### Search for a target band gap among crystals that contain zinc

This section searches 10 crystals that contain zinc for a crystal with a band gap of 0.548 eV, allowing a deviation of 0.070 eV. Calculations with LAK in VASP 6.6.1 are carried out for one candidate after another. The crystal structures were relaxed beforehand with a different method, PBE+D3(BJ). The following table gives the known mean atomic mass of every candidate.

```
candidate,mean atomic mass (u)
ZnSnS3 (P3m1),56
Zn2SbBr (P3m1),83
Zn2PBr (P3m1),60
ZnSnO2 (P4mm),54
ZnCdAsCl (P3m1),72
Zn3CdSn2O6 (Pmm2),53
Zn2AsBr (P3m1),71
Zn2BiBr (P3m1),105
ZnSnS3 (R3c),56
ZnSnO2 (I4mm),54
```

Earlier results for crystals that contain zinc indicate that the mean atomic mass and the band gap mostly move in opposite directions. Candidates with a higher mean atomic mass are therefore expected to have a smaller band gap.

The first candidate is Zn2BiBr, whose band gap comes out as 0.000 eV. The value falls short of the target. The next choice is Zn2SbBr, which has a lower mean atomic mass of 83 u, and the calculation gives 0.000 eV. Since the result is below the target, a crystal with a lower mean atomic mass is chosen next. This is Zn2AsBr, whose mean atomic mass is 71 u, and its result is 0.000 eV. The result lies below the target, so the search turns to ZnSnS3 (P3m1), whose mean atomic mass of 56 u is lower. Its calculated value is 0.572 eV. This crystal meets the target of 0.548 eV within the tolerance, and the search ends after four runs.